### Searching crystals of four elements for a chosen elastic constant C33

The aim is to find, among 10 crystals of four elements, a crystal with an elastic constant C33 of 258 GPa, allowing 20 GPa. Calculations with PBEsol in the unnamed plane-wave code are done for one candidate after another. Earlier calculations give the mean nearest-neighbour distance of each candidate, as listed in the following table.

<table>
<tr><th>candidate</th><th>structure</th><th>mean nearest-neighbour distance (Å)</th></tr>
<tr><td>Ba2CrHgS4</td><td>P4/mmm</td><td>2.5235</td></tr>
<tr><td>Ta2Nb2CN3</td><td>P3m1</td><td>2.1825</td></tr>
<tr><td>Al2In4PN5</td><td>P3m1</td><td>2.0848</td></tr>
<tr><td>Zn3Be2SeS4</td><td>R3m</td><td>2.1980</td></tr>
<tr><td>MgZnCd2Te4</td><td>I-4</td><td>2.6983</td></tr>
<tr><td>ScAl2InN4</td><td>P3m1</td><td>1.9647</td></tr>
<tr><td>AlGaIn4As6</td><td>P3m1</td><td>2.5515</td></tr>
<tr><td>ZrHfAlN3</td><td>I4mm</td><td>2.1073</td></tr>
<tr><td>Sr6SiSN2</td><td>P4/mmm</td><td>2.7138</td></tr>
<tr><td>HfTiGe2O8</td><td>I-4</td><td>1.8281</td></tr>
</table>

Within crystals of four elements, earlier results link a larger mean nearest-neighbour distance to a lower elastic constant C33 in most cases, which offers a guide for the search.

We begin with Sr6SiSN2, for which the calculation gives 109 GPa.

This is too low, so a crystal with a smaller mean nearest-neighbour distance is chosen next: Ba2CrHgS4, with a mean nearest-neighbour distance of 2.5235 Å. It gives 52 GPa.

Contrary to the expected tendency, Ba2CrHgS4 lies further from the target. The mean nearest-neighbour distance alone does not decide the outcome, and we continue. Being below the target, this result leads us to Zn3Be2SeS4, which has a smaller mean nearest-neighbour distance of 2.1980 Å. The calculation returns 168 GPa.

A linear estimate from the last two results suggests a mean nearest-neighbour distance near 1.9455 Å. The closest remaining candidate is ScAl2InN4, with 1.9647 Å, which yields 260 GPa.

That crystal meets the target within the tolerance, so the search concludes here, having taken four runs.